The goal is a density of states near the Fermi level of 0.89 states/eV per atom for Cs2BaZrS4 (P-3m1), give or take 0.01 states/eV per atom. The question is what pressure gets there. We use PBE calculations in GPAW to find out. Runs were possible at a fixed set of settings only. These were 0, 0.5, 1 and 2 GPa.

The search begins at 0 GPa, with a result of 1.01 states/eV per atom.

The first run sat at one end of the range of settings, and its value was too high. That leaves only settings on one side. The next run uses 1 GPa. It gives 0.95 states/eV per atom.

A linear estimate from the last two results points to about 2.00 GPa. We run the closest setting, 2 GPa, and get 0.89 states/eV per atom.

The value is within the tolerance. No further runs are needed.